Searching among crystals that contain beryllium for a target minimum direct gap

In this section I try to find which of 8 crystals that contain beryllium has a minimum direct gap of 4.20 eV to within 0.06 eV, calculating the minimum direct gap of one candidate after another with BEEF-vdW in VASP. For each of the candidates, the formation energy had already been calculated previously, and the values are listed below.

| candidate | structure | formation energy (eV/atom) |
|---|---|---|
| ZnBeGe2N4 | I-4 | -0.3325 |
| NaBeBi | P6_3/mmc | 0.0511 |
| NaBeAs | P6_3/mmc | -0.3775 |
| NaBeP | P6_3/mmc | -0.4750 |
| NaBeSb | P6_3/mmc | -0.1479 |
| MgBeGe2As4 | I-4 | -0.1784 |
| BeS | P4_2/mnm | -1.0640 |
| MgBeSi2As4 | I-4 | -0.2016 |

Since earlier results for crystals that contain beryllium show that a higher formation energy generally comes with a smaller minimum direct gap, this was used as a guide in the search. I started with ZnBeGe2N4, and its minimum direct gap comes out as 2.30 eV. This is too low, so the next candidate should have a lower formation energy: BeS, with a formation energy of -1.0640 eV/atom, which gives 4.18 eV. Since this result lies within the tolerance, this crystal is the one being looked for, and the search was complete after two runs.